The target is a shear modulus of 122.00 GPa, with a tolerance of 4.00 GPa. There are 12 crystals that contain indium to choose from. We calculate them one at a time, with PET-MAD-S 1.6 in UPET.

Earlier calculations give the formation energy of each candidate. The table below lists these values.

| candidate | formation energy (eV/atom) |
|---|---|
| Y2Sc2InN5 (I4/mmm) | -1.6267 |
| Al3GaInAs5 (R3m) | -0.5160 |
| Al3In2Sb2P3 (Cm) | -0.3818 |
| AlGa4InN6 (P3m1) | -0.6941 |
| Ga2InSb3 (Imm2) | -0.2266 |
| ScInN2 (C2/c) | -1.0629 |
| ScInBiN3 (I4mm) | -0.3299 |
| ZrIn3 (Cu3Au type) | -0.3104 |
| Ga5In3C6 (Pm) | 0.6696 |
| GaInSb2 (R-3m) | 0.0194 |
| MgIn2SnAs4 (P1) | -0.3852 |
| Sc3Al2InN6 (P3m1) | -1.4489 |

Earlier work on crystals that contain indium gives us a hint. If the formation energy is higher, the shear modulus is mostly lower. We follow this hint when choosing.

First we calculate Sc3Al2InN6. The result is 60.80 GPa. This falls short of the target. Next we look for a lower formation energy. We take Y2Sc2InN5, whose formation energy is -1.6267 eV/atom. It yields 122.75 GPa. This crystal fits. The search is over.